Calculations with GFN1-xTB, carried out in tblite 0.8.0 for one candidate after another, are used to find which of 13 crystals of three elements has a longitudinal speed of sound of 6.401 km/s within 0.200 km/s.

The following table gives the mean atomic mass, known already, for all candidates.

```
candidate        mean atomic mass (u)
Si4SnC5 (Imm2)                   29.1
Ga3InAs4 (P3m1)                  78.0
Si6SnC (R3m)                     37.4
Si5Ge6Sn (C2)                    57.9
AlGa2P3 (I-4m2)                  43.2
Si6GeSn5 (Cm)                    69.6
Si4GeC5 (R3m)                    24.5
B4PN3 (Pmm2)                     14.5
Mo6SbSe8 (R-3)                   88.6
GeSnC8 (R3m)                     28.7
Al4Ga3As7 (R3m)                  60.1
Al7AsP6 (Cm)                     32.1
AlGa5As6 (R3)                    68.8
```

Among crystals of three elements, a higher mean atomic mass has mostly gone together with a lower longitudinal speed of sound in earlier results, and the search makes use of this. The search starts with Ga3InAs4. Its longitudinal speed of sound is 4.191 km/s. Since the value falls short of the target, the search moves to Si5Ge6Sn, whose mean atomic mass of 57.9 u is lower. Its result is 5.534 km/s. Drawing a straight line through the last two points, one expects the target at a mean atomic mass of roughly 44.9 u. The nearest remaining crystal is AlGa2P3, with 43.2 u, which yields 6.074 km/s. Fitting a straight line to the last two results gives about 34.3 u as the mean atomic mass for the target. With 32.1 u, Al7AsP6 is the nearest candidate left, and it comes out at 6.903 km/s. According to a straight line through the two most recent results, the target corresponds to a mean atomic mass of about 38.8 u. Of the crystals not yet calculated, Si6SnC, with 37.4 u, lies nearest, and it gives 6.658 km/s. In this case the search yields no crystal that meets the requirement. According to the calculations and the rule that directed the choice of candidates, the mean atomic mass sought lies between 37.4 u and 43.2 u. None of the untried crystals has a value there. The closest of the results, 6.658 km/s, was obtained for Si6SnC in the course of five runs.